Which of 10 crystals that contain sulfur has a minimum direct gap of 0.88 eV, within 0.04 eV? Each candidate is calculated in turn. The calculations use PBE in GPAW 26.7.0. The structures used here come from an earlier relaxation with PBEsol.

The mean atomic mass of every candidate is already known. It is listed below.

| candidate | structure | mean atomic mass (u) |
|---|---|---|
| Pt4TeS7 | R3m | 94.4 |
| Ag3SbS3 | R3c | 77.4 |
| CsTlP2S6 | Imm2 | 59.2 |
| FeRuS4 | P2/m | 47.5 |
| CsY2CuS4 | Cmcm | 62.8 |
| BaSnC2S2N2Cl2 | Pm | 44.3 |
| ZnS | NiAs type | 48.7 |
| Li6InAuS4 | R-3 | 40.1 |
| Cd2TeS | P-4m2 | 96.1 |
| Zr2CdPbS6 | Pmm2 | 69.4 |

Earlier results cover crystals that contain sulfur. In them, a smaller minimum direct gap usually accompanies a higher mean atomic mass. That trend guides which candidate comes next.

CsTlP2S6 is calculated first. Its minimum direct gap is 1.71 eV. The result is above the target. So a crystal with a higher mean atomic mass comes next: Ag3SbS3, at 77.4 u. It yields 1.02 eV. The result is too high. Next comes Pt4TeS7, with a higher mean atomic mass of 94.4 u. Its value is 0.88 eV. This crystal is the one sought. The search ends.